This section determines the strain along [111] under uniaxial stress for which Cr2CdSe4 (spinel) attains a density of 5.56 g/cm³, to within 0.01 g/cm³, using PBE calculations in VASP 6.6.1. Only the settings -2, -1, 0, +1 and +2 % are available for the runs.

As a starting point, a run at 0 % yields 5.51 g/cm³. Stretching a crystal usually lowers its density, as is known from physics. With the current value too low, this fixes the side on which the next setting lies, and −1 % was therefore run. Its result was 5.53 g/cm³. The last two runs define a straight line that crosses the target at about −2.5 %. Of the available settings, −2 % is closest, and it yields 5.56 g/cm³. With 5.56 g/cm³ at −2 %, the target of 5.56 g/cm³ is met, after three runs in total.

The following table gathers the runs described above and gives them in the order in which they were done.

| strain (%) | density (g/cm³) |
|---|---|
| 0 | 5.51 |
| −1 | 5.53 |
| −2 | 5.56 |